We search 11 crystals that contain gold for a density of states near the Fermi level of 0.33 states/eV per atom. The tolerance is 0.01 states/eV per atom. Candidates are calculated one after the other with PBE+D3 in GPAW 26.7.0. We used structures relaxed with PBEsol. The mean atomic mass is known for every candidate. It is listed below.

```
candidate,mean atomic mass (u)
Cu2Ag3AuSn2 (Pm),110.64
Li2AuSn (F-43m),82.39
Cu2Ag3AuSn2 (Amm2),110.64
CdAuSn2 (P-3m1),136.70
Al4CuAu (I422),61.41
LiInCuAu (F-43m),95.57
InAu3Sb (P2/m),165.50
MgAu (CsCl type),110.64
CeAuSn (P6_3mc),151.93
TlAuP2 (R3m),115.82
Cd2Au3 (C2/m),163.15
```

The choice follows a trend from earlier results for crystals that contain gold: where the mean atomic mass is higher, the density of states near the Fermi level is mostly higher.

A first calculation, for CeAuSn, gives 2.39 states/eV per atom. This is too high, so a crystal with a lower mean atomic mass is next: Al4CuAu, with 61.41 u. It gives 0.34 states/eV per atom. It meets the target within the tolerance. The search ends after two runs.